### A target ionisation energy among sheets that contain molybdenum

The question: which of 11 sheets that contain molybdenum has an ionisation energy of 5.42 eV, within 0.04 eV? We calculate the ionisation energy with LDA in SIESTA 5.4.2, one candidate at a time.

We start from known values. Earlier calculations give the following band gaps:

```
candidate,form,band gap (eV)
WMoSe2S2,single layer,1.74
WMoSe4,2 layers,1.20
MoS2,"parallel, S over S",1.59
Mo2Se3S,2 layers,0.94
WMoS4,3 layers,0.93
W2MoTe6,single layer,1.16
MoTe4Br,2 layers,0.78
NbReMo2S8,single layer,1.68
MoSe2,"parallel, Se over Se",1.47
W2MoSe6,single layer,1.63
Mo2SeS3,2 layers,1.25
```

Earlier results for sheets that contain molybdenum show that those with a larger band gap mostly have a higher ionisation energy. We use this to guide the choice.

1. The first candidate is MoS2, and its ionisation energy comes out as 5.98 eV.
2. Since the result is above the target, we pick W2MoTe6, with a smaller band gap of 1.16 eV. Result: 4.98 eV.
3. A linear estimate from the last two results points to a band gap of roughly 1.35 eV. The closest remaining candidate is Mo2SeS3, at 1.25 eV, which gives 5.93 eV.
4. Drawing a straight line through the two latest results, we expect the target near a band gap of 1.20 eV. We take WMoSe4 (1.20 eV) and get 5.43 eV.

So WMoSe4 is our crystal, at 5.43 eV, found after four runs.